The question is at which share of Sn replaced by Si the mean nearest-neighbour distance of Sn (I4_1/amd) comes to 2.534 Å to within 0.030 Å. It is answered by calculations with PET-OMAD-S in UPET 0.3.1. No setting other than 0, 12.5, 50, 75 and 100 % can be used in the runs.

Run 1, at 100 %, gives 2.478 Å. Since the result at the extreme setting was already too low, the search continues on the one remaining side with 50 %, which gives 2.759 Å. Bracket: 50 % to 100 %. Next run at 75 %, within the bracket: 2.549 Å. The result agrees with the target of 2.534 Å to within the tolerance, so the search is complete after three runs.

The table below records every run in the sequence in which it was made.

```
share replaced (%)  mean nearest-neighbour distance (Å)
100                                               2.478
50                                                2.759
75                                                2.549
```